At which share of Na replaced by Ag does Na2CO3 (P6_3/mmc) reach a formation energy of −1.675 eV/atom, within 0.060 eV/atom? This is answered with MACE-MPA-0+D3(BJ) calculations in MACE 0.3.16. Only the settings 0, 25, 50, 75 and 100 % are available for calculation.

At 0 %, the first run yields −1.927 eV/atom. At the starting setting, which lies at one end of the range, the value came out too low. All remaining candidates lie on one side of this setting. Of these, 25 % was run next. Its result is −1.653 eV/atom. The deviation from −1.675 eV/atom is within the tolerance. In total, the search took two runs. Interpolation between the runs puts exactly −1.675 eV/atom at about 23.0 %.